Which of the crystals of space group P-6m2 reaches a chosen Fermi velocity

The task is to find, among 10 crystals of space group P-6m2, a crystal with a Fermi velocity of 8.5 ×10⁵ m/s within 0.2 ×10⁵ m/s. We use r2SCAN+rVV10 in VASP 6.6.1 and treat the candidates one by one.

For each candidate, the mean nearest-neighbour distance is already known from previous calculations. The table collects these values.

```
candidate  mean nearest-neighbour distance (Å)
TaInS2                                   2.549
Au3Pd                                    2.840
ZnGeN2                                   1.866
SiSn2C                                   2.324
ScBN2                                    1.854
NiIrRu2                                  2.574
Cr2SbTe                                  2.794
SiGe2C                                   2.110
SiPb2C                                   2.408
Ag3Pd                                    2.829
```

For crystals of space group P-6m2, previous results indicate that mean nearest-neighbour distance and Fermi velocity mostly rise together, so that a larger mean nearest-neighbour distance points to a higher Fermi velocity. This serves as a guide in the search. The first candidate is SiPb2C, and its Fermi velocity comes out as 3.6 ×10⁵ m/s. We are below the target and move to Au3Pd, whose mean nearest-neighbour distance of 2.840 Å is larger. This gives 8.6 ×10⁵ m/s. With this crystal the search reaches its goal. It takes two runs in all.